The aim here is to find the pressure at which the density of Au4NCl (I-4m2) reaches 14.6 g/cm³ within 0.1 g/cm³, using PET-OMAD-S calculations in UPET 0.3.1. Runs are available at 0, 4, 8 and 16 GPa and at no other settings, which means the setting in question can only be one of these.

A first calculation at 0 GPa yields 13.1 g/cm³.

It is known that pressure raises the density. With the current value too low, this pointed the search toward 8 GPa, and the run there gave 13.9 g/cm³.

A straight line through the last two runs reaches the target at about 15.0 GPa, so the nearest available setting, 16 GPa, is taken next and gives 14.6 g/cm³.

This lies within the tolerance, so the search ends here after three runs.